The mean nearest-neighbour distance of BN (single layer) should come to 1.5506 Å, within 0.0200 Å. Runs with PBEsol in Quantum ESPRESSO search for the share of N replaced by P that gives it. Runs are possible only at 0, 33.3, 66.7 and 100 %.

At 100 %, the first run gives 1.8478 Å. Because the first run already sits at the end of the available range and its result is too high, the search continues on the one remaining side with 66.7 %, which yields 1.5916 Å.

The step helped but was too small, so 0 % is tried next and gives 1.4463 Å. From the last two runs, a straight line points to about 48 %. Running at the nearest setting, 33.3 %, gives 1.5367 Å. That is close enough to the target of 1.5506 Å, and the search stops after four runs.

For reference, here are all runs described above, in the order they were made:

```
share replaced (%),mean nearest-neighbour distance (Å)
100,1.8478
66.7,1.5916
0,1.4463
33.3,1.5367
```